At what pressure does the volume per atom of NbN (WC type) come to 10.915 Å³, within 0.020 Å³? Calculations with PBE in CP2K answer this. The available settings are limited to 0, 4, 8 and 12 GPa.

Our first try is at 8 GPa, which gives 10.781 Å³. Our current value is too low, and pressure lowers the volume per atom. The search therefore moves to 4 GPa, which gives 10.911 Å³. The result falls within the tolerance, so the search is finished after two runs.